For AlBPN (P3m1), I searched for the thickness of a film with (11-20) faces that sets its minimum direct gap to 1.64 eV, within 0.02 eV, using PBE in CP2K. The settings available to me were limited to 6.3, 7.9, 9.5 and 11.1 Å.

I started at 7.9 Å and got 1.75 eV. Too high, but a single run does not show which way the value moves. A second run at 11.1 Å gives 1.56 eV. The target lies between the results at 7.9 Å and 11.1 Å, so I tried 9.5 Å, which lies between them. It gives 1.65 eV. This is within the tolerance, so the search is over.